## Tuning the band gap of AlGaSbP (I2_12_12_1) through the shear strain between [100] and [001]

The question was at which shear strain between [100] and [001] the band gap of AlGaSbP (I2_12_12_1) reached 1.508 eV, within 0.007 eV. We answered it with PBE0@PBE calculations in GPAW. Before these calculations, the structures were relaxed with PBE. We could run the calculations at 0, +1.8, +3.6 and +5.4 % and at no other settings.

At +3.6 %, the first run gave 1.578 eV. This was too high. With one run only, the direction was unknown. A run at +5.4 % gave 1.506 eV. That fell within the tolerance. No further run was needed. The runs, interpolated, put exactly 1.508 eV at about +5.35 %.